The question considered here is which of 10 films with (10-10) faces reaches a surface energy of 1.032 J/m² to within 0.070 J/m². Calculations in GPAW 26.7.0 with PBEsol address it, candidate by candidate.

Earlier calculations provide the mean nearest-neighbour distance for every candidate. These values are collected below.

```
candidate	crystal structure	film	mean nearest-neighbour distance (Å)
Pd(10-10)	P6_3/mmc	4.7 Å	2.6374
InP(10-10)	wurtzite	7.2 Å	2.4909
Na2Li4InSb(10-10)	R-3m	4.2 Å	2.8197
Sc(10-10)	hcp	11.4 Å	3.1091
ScInN2(10-10)	R-3m	4.7 Å	2.0940
Al3NiCu2(10-10)	P-3m1	7.1 Å	2.4617
Li5Al4(10-10)	P-3m1	11.5 Å	2.6857
BP(10-10)	wurtzite	8.3 Å	1.8995
TaC(10-10)	P6_3mc	11.8 Å	2.0406
PtSn(10-10)	NiAs type	7.1 Å	2.6745
```

The choice of candidates draws on earlier results for films with (10-10) faces, which indicate that a larger mean nearest-neighbour distance mostly goes together with a lower surface energy. The first candidate is BP(10-10), with a surface energy of 1.671 J/m². To lower the result, a candidate with a larger mean nearest-neighbour distance is selected, namely ScInN2(10-10) (2.0940 Å). It yields 2.498 J/m². With ScInN2(10-10), the result diverged from the target in spite of the rule of thumb, which suggests that more than the mean nearest-neighbour distance is involved. Since the result exceeds the target, the next candidate is chosen with a larger mean nearest-neighbour distance. This is Na2Li4InSb(10-10), with a mean nearest-neighbour distance of 2.8197 Å, and its calculation yields 0.546 J/m². Linear estimation from the two latest results indicates a mean nearest-neighbour distance of about 2.6390 Å. Of those remaining, Pd(10-10) (2.6374 Å) is the nearest, and it gives 1.697 J/m². A straight line through the last two results places the target at a mean nearest-neighbour distance of about 2.7427 Å. Of the remaining candidates, Li5Al4(10-10) comes nearest, with 2.6857 Å, and it gives 1.000 J/m². As this value is within the tolerance of the target, the search is concluded, and this crystal is the one sought.